Screening of crystals of space group C2 for a target formation energy

Sought: which of 14 crystals of space group C2 has a formation energy of -0.5666 eV/atom, within 0.1000 eV/atom. The formation energy is calculated with r2SCAN in VASP, one candidate at a time.

The candidates and their mean nearest-neighbour distance, taken from earlier calculations:

\begin{tabular}{lr}
\hline
candidate & mean nearest-neighbour distance (Å) \\
\hline
TaNbAg2O6 & 1.9902 \\
Y2TaNbO8 & 1.9592 \\
Hf5TiMo2N4 & 2.1091 \\
Al3GaCd2S8 & 2.2993 \\
Zr2Hf3Ti2Si5 & 2.7225 \\
BaCa3Pd2O6 & 2.1323 \\
AlGaInSbAs2 & 2.5414 \\
Zr2HfTiS4O4 & 2.1026 \\
Al3Mo3SiGe2 & 2.5914 \\
Ta2AsPO10 & 1.6970 \\
ZnHgPbS3 & 2.4864 \\
In5As3N2 & 2.3241 \\
LuYTa2O8 & 1.9622 \\
ZrHfTi2Si6Ge2 & 2.6082 \\
\hline
\end{tabular}

Earlier results for crystals of space group C2 show that those with a larger mean nearest-neighbour distance mostly have a higher formation energy. This was used to guide the choice.

1. The first candidate is Al3GaCd2S8, with a formation energy of -1.0892 eV/atom.
2. To bring the result up, ZnHgPbS3 is calculated next, with a larger mean nearest-neighbour distance of 2.4864 Å. It gives -0.4968 eV/atom.

The target of -0.5666 eV/atom is met by this crystal. The search is complete after two runs.